The task is to find the strain along [11-20] under uniaxial stress at which HfTiSe3S (P3m1) has a density of 6.327 g/cm³, within 0.004 g/cm³. I use PBE+D3(BJ) calculations in VASP for it. The available runs cover -0.75, 0, +0.75 and +1.5 %, with nothing in between.

The first result, at 0 %, is 6.296 g/cm³. So far the value comes out too low. I choose −0.75 % next because stretching a crystal usually lowers its density, and it gives 6.327 g/cm³. It falls within the tolerance, which ends the search after two runs.